This page tracks a search among 11 crystals that contain iodine. The goal is a band gap of 0.77 eV, give or take 0.10 eV. Candidates are calculated one by one with PBE in FLEUR. All calculations start from structures relaxed with PBE+D3(BJ). Known values of mean atomic mass for the candidates:

| candidate | structure | mean atomic mass (u) |
|---|---|---|
| NbAsI | P3m1 | 98.2 |
| Cs3HI2 | P4/mmm | 108.9 |
| NbBiI | P3m1 | 142.9 |
| WAsI | P-6m2 | 128.6 |
| NbPI | P3m1 | 83.6 |
| BeIBr | Ima2 | 71.9 |
| YIO | P4/nmm | 77.3 |
| TaAsI | P3m1 | 127.6 |
| CdI2 | P-3m1 | 122.1 |
| Rb3HI2 | P4/mmm | 85.2 |
| NaAuICl | Pmm2 | 95.6 |

In earlier results for crystals that contain iodine, candidates whose mean atomic mass is higher mostly have a band gap that is smaller. We rely on this when choosing. First up is NbAsI, with a band gap of 0.00 eV. The result is below the target. The next candidate should have a lower mean atomic mass. We take Rb3HI2, whose mean atomic mass is 85.2 u, and get 3.22 eV. Drawing a straight line through the last two results gives a mean atomic mass of about 95.1 u. We pick NaAuICl, whose mean atomic mass of 95.6 u is closest. It gives 0.83 eV. This crystal meets the target of 0.77 eV within the tolerance. We stop here, after three runs.